This search covers 11 crystals that contain hafnium. The goal is a Drude plasma energy of 7.45 eV, within 0.20 eV. Each candidate is calculated in turn with r2SCAN in the unnamed plane-wave code. Earlier calculations give the volume per atom for every candidate. They are listed here.

| candidate | structure | volume per atom (Å³) |
|---|---|---|
| ZrHf2CN2 | P-3m1 | 12.057 |
| ZrHf2C3 | I4/mmm | 12.685 |
| HfNbC2 | P4/mmm | 11.818 |
| Hf2AlSi2 | Immm | 16.587 |
| ZrHfTiN3 | I4mm | 11.191 |
| ZrHfC2 | R-3m | 12.779 |
| HfNbN | P3m1 | 14.474 |
| HfNbCN | P4/mmm | 11.462 |
| Hf2C | R-3m | 16.343 |
| HfNbVN3 | I4mm | 10.574 |
| Hf2Al3Pd | R-3m | 16.899 |

Earlier results for crystals that contain hafnium show a trend. Those with a larger volume per atom mostly have a lower Drude plasma energy. This trend guides the choice of candidates.

The search starts with Hf2C. The result is 4.20 eV.

This is too low. So a crystal with a smaller volume per atom is next: ZrHf2CN2, with 12.057 Å³. It gives 7.39 eV.

This crystal meets the target. No further candidates were checked.